# Picking one of the crystals of space group P-3m1 by its elastic constant C44

The goal is to find which of 10 crystals of space group P-3m1 has an elastic constant C44 of 80.3 GPa, within 6.0 GPa. The elastic constant C44 is calculated with MACE-MPA-0 in MACE 0.3.16, one candidate at a time.

Earlier calculations provide the mean nearest-neighbour distance of all candidates. These values are listed below.

| candidate | mean nearest-neighbour distance (Å) |
|---|---|
| YScAl2O6 | 1.9361 |
| CrRe2 | 2.6493 |
| NbV2C3 | 2.1153 |
| Li2ZrN2 | 2.1390 |
| HfW2MoN4 | 2.2031 |
| Ba2TiNbS6 | 2.6571 |
| Ti4Al2PC | 2.3884 |
| LuScIn2O6 | 2.1415 |
| Ni3Ag2Au | 2.6459 |
| Mn3Ga2Co6Ge | 2.4681 |

The choice of candidate follows earlier results. For crystals of space group P-3m1, the elastic constant C44 mostly falls as the mean nearest-neighbour distance rises.

For the first run, I chose Li2ZrN2. Its calculated elastic constant C44 is 99.6 GPa. This is too high. The next choice is HfW2MoN4, which has a larger mean nearest-neighbour distance of 2.2031 Å. Its result is 169.3 GPa. The rule of thumb did not work for HfW2MoN4. Its result moved away from the target. Clearly, the mean nearest-neighbour distance is not the only factor. The search goes on. Since the value is too high, the search moves to a larger mean nearest-neighbour distance. The next candidate is Mn3Ga2Co6Ge, with 2.4681 Å. It gives 78.6 GPa. The target of 80.3 GPa is met within the tolerance. The search over crystals took three runs.